The biaxial strain in the (010) plane at which ZnBeTeSe (Pmm2) reaches a target band gap

Runs with TASK in VASP are used to find the biaxial strain in the (010) plane at which ZnBeTeSe (Pmm2) has a band gap of 2.677 eV, to within 0.020 eV. The geometries were taken from an earlier relaxation with r2SCAN. Calculations are available only at the following settings: -3, -2, -1 and 0 %.

The search begins at -3 %, which gives 2.195 eV.

The first run was made at a setting at one end of the range, and its value was too low, so only settings on one side remain. The next run therefore uses -1 %, which gives 2.567 eV.

A linear estimate based on the last two runs gives about -0.4 %. Taking the nearest available setting, 0 %, the result is 2.682 eV.

This is within the tolerance, and the search ends after three runs.